Calculations with PBE in FLEUR MaX-R8.1 are used to locate the thickness of a hydrogen-capped film with (111) faces at which the minimum direct gap of C (diamond) reaches 2.834 eV to within 0.005 eV. All structures used here were relaxed beforehand with PBEsol. Runs are limited to 6.2, 8.2, 10.3 and 12.3 Å, and no intermediate settings are available.

We begin at 10.3 Å, which gives 2.859 eV. This is too high, and a single run does not show which way to go, so a second run is made at 12.3 Å. It gives 2.836 eV. The result is within the tolerance of the target value, so no further runs are needed.